MgZnO2 (P-6m2): band gap against biaxial strain in the (0001) plane

For MgZnO2 (P-6m2), the band gap should be 1.31 eV, within 0.02 eV. Which biaxial strain in the (0001) plane gives this? PBEsol calculations in VASP 6.6.1 are used to find out. Runs are possible only at -2, -1, 0, +1 and +2 %.

First run: +1 %. Result: 1.08 eV.
Too low. One point cannot show the direction. We try +2 % and get 1.01 eV.
The last two runs give a straight line. It reaches the target at about -2.3 %. We run at -2 %, the nearest setting, and get 1.35 eV.
The target is between the values at -2 % and +1 %. We try 0 % and get 1.16 eV.
Between -2 % and 0 % the target is crossed. The next setting is -1 %. It gives 1.25 eV.
The results for -2 % and -1 % bracket 1.31 eV. Both miss the tolerance. We report -2 % as the closest, with 1.35 eV. A straight line through the two results gives about -1.6 % for the target.

All runs described above are listed here in order.

\begin{tabular}{lr}
\hline
strain (\%) & band gap (eV) \\
\hline
1 & 1.08 \\
2 & 1.01 \\
-2 & 1.35 \\
0 & 1.16 \\
-1 & 1.25 \\
\hline
\end{tabular}